Which of 10 films with (11-20) faces has a surface energy of 2.96 J/m², to within 0.10 J/m²? To answer this, the surface energy is calculated candidate by candidate with PET-MAD-S 1.6, using UPET.

Values of the mean nearest-neighbour distance from earlier calculations are available for all candidates and are listed below.

```
candidate,crystal structure,film,mean nearest-neighbour distance (Å)
TaMoC2(11-20),P-6m2,8.9 Å,2.126
Ga2AsP(11-20),R3m,4.0 Å,2.330
ZrTiN2(11-20),R-3m,4.7 Å,2.117
Zn3Te2Se(11-20),P3m1,6.3 Å,2.503
CoAgO2(11-20),R-3m,7.1 Å,1.911
CdPbSeS(11-20),R3m,8.5 Å,2.567
AlGa2In2Sb5(11-20),R3m,6.8 Å,2.699
SnPb4Se5(11-20),R-3m,8.7 Å,2.827
Hf3N2(11-20),R-3m,9.7 Å,2.183
Al2In3Sb3As2(11-20),R3m,4.4 Å,2.588
```

Earlier results for films with (11-20) faces show that those with a larger mean nearest-neighbour distance mostly have a lower surface energy, and this guides the choice of the next candidate.

For Al2In3Sb3As2(11-20), with which the search opens, the result is 0.44 J/m². To raise the value toward the target, a crystal with a smaller mean nearest-neighbour distance is chosen next: ZrTiN2(11-20), at 2.117 Å, which gives 3.01 J/m². That agrees with the target of 2.96 J/m² closely enough, so this is the crystal in question, and the search stops.